### Adjusting biaxial strain in the (001) plane to reach a target volume per atom in GaP (zinc blende)

Target for this search: a volume per atom of 19.30 Å³ for GaP (zinc blende), within 0.04 Å³, set by choosing the biaxial strain in the (001) plane. The runs are done with r2SCAN+D4 in VASP. We can run the calculations at -3, -2, -1 and 0 %, and at no other settings.

At 0 %, the first result is 20.03 Å³. At present the value is too high. Physics tells us that stretching a crystal usually gives it more volume, so -2 % comes next. Its result is 19.56 Å³.

The linear estimate through the last two points is about -3.1 %. At -3 %, the nearest setting available, the result is 19.31 Å³. That is close enough to 19.30 Å³, and the search stops after three runs.